### The volume per atom of crystals that contain zirconium and a search for a chosen value

We are looking for a crystal among 16 crystals that contain zirconium whose volume per atom is 9.25 Å³ to within 0.70 Å³. The volume per atom is calculated for one candidate after another, using r2SCAN in the unnamed code.

Here are the candidates with their mean atomic mass, which is known in advance.

| candidate | structure | mean atomic mass (u) |
|---|---|---|
| ZrHfNb2N4 | P3m1 | 64 |
| BaZr2PbO6 | P4/mmm | 62 |
| Zr2SiGeO8 | Cmmm | 34 |
| ZrHfH4 | Fd-3m | 46 |
| Zr3Te2Se | Cmcm | 101 |
| ZrSiGe2O8 | Pmmm | 33 |
| ZrHf2C3 | P-3m1 | 81 |
| Zr2ZnPbS6 | Pmm2 | 65 |
| ZrNiRuSi2 | I-4m2 | 61 |
| ZrWSiN | R3m | 79 |
| Zr3SiO8 | P4/mmm | 36 |
| MgZrTlAg | F-43m | 107 |
| ZrTiPb2O6 | I4mm | 65 |
| Zr3Bi | P6_3/mmc | 121 |
| Zr2Ga | I4/mcm | 84 |
| ZrSn3Se8 | R-3m | 90 |

Our choice was guided by earlier results for crystals that contain zirconium, which show that those with a higher mean atomic mass mostly also have a larger volume per atom.

1. We begin the search with Zr2SiGeO8 and obtain a volume per atom of 10.69 Å³.
2. Since we are above the target, we look for a lower mean atomic mass. For ZrSiGe2O8 it is 33 u, and the result is 9.95 Å³.

This crystal fulfils the target of 9.25 Å³. It is the one we were looking for, found after two runs.